To find the strain along [100] under uniaxial stress at which Sr2RuSnO6 (C2/m) has a transverse strain of -0.348 % (within 0.030 %), I ran SevenNet-l3i5 calculations in SevenNet. Calculations can only be done at -1, -0.5, +0.5 and +1 %.

I started at -0.5 %, which gives 0.173 %. So far the value is too high. The next setting follows from the fact that a crystal that is stretched in one direction usually shrinks across it, which points to +0.5 %. Its result is -0.168 %. A straight line through the last two runs reaches the target at about +1.03 %. The nearest available setting is +1 %, which gives -0.336 %. The value is acceptably close to -0.348 %, so no further runs are needed.